The aim was to find the biaxial strain in the (111) plane for which the mean nearest-neighbour distance of Sn (diamond) equals 2.8784 Å within 0.0010 Å. All runs used optB88-vdW in VASP 6.6.1. Calculations are available only at the following settings: -1, 0, +1 and +2 %.

The first setting, 0 %, gives a value of 2.8745 Å.

Because stretching a crystal usually moves its atoms apart, a value that is too low indicates on which side the target lies. The next run was therefore made at +1 % and yielded 2.8783 Å. This agrees with the target of 2.8784 Å within the tolerance, and the search ends after two runs.